## Finding the strain along [001] under uniaxial stress that gives TiTaC2 (P2/m) a target density

The question is which strain along [001] under uniaxial stress gives TiTaC2 (P2/m) a density of 10.065 g/cm³, within 0.008 g/cm³. Runs at several settings with PBEsol in Quantum ESPRESSO 7.5 answer it. For reference, the available settings are -1.5, -0.75, 0, +0.75 and +1.5 %, and no others.

The search starts at 0 %, with a result of 10.047 g/cm³.

A value that is too low calls for a change of setting, and stretching a crystal usually lowers its density. The next choice is -0.75 %, with a result of 10.087 g/cm³. No setting meets the target of 10.065 g/cm³. The neighbouring settings -0.75 % and 0 % give results on either side of it, and both fall outside the tolerance. Of these, 0 % comes closest at 10.047 g/cm³. Interpolating linearly, the target would be reached at about -0.34 %.